### Finding the biaxial strain in the (0001) plane that gives Si7C (R3) a chosen mean nearest-neighbour distance

At what biaxial strain in the (0001) plane does the mean nearest-neighbour distance of Si7C (R3) reach 2.069 Å, to within 0.001 Å? We answer this with Tersoff calculations in LAMMPS. Calculations are available only at -0.8, 0, +0.8 and +1.6 %, so the answer has to be one of these settings.

Starting at 0 %, we find 2.071 Å. The value so far is too high. Since stretching a crystal usually moves its atoms apart, the next setting to try is −0.8 %, which gives 2.065 Å. The target of 2.069 Å lies between the results for −0.8 % and 0 %, which are neighbouring settings, but neither result is within the tolerance. The closer of the two is 0 %, at 2.071 Å. A straight line between them would reach the target at about −0.27 %.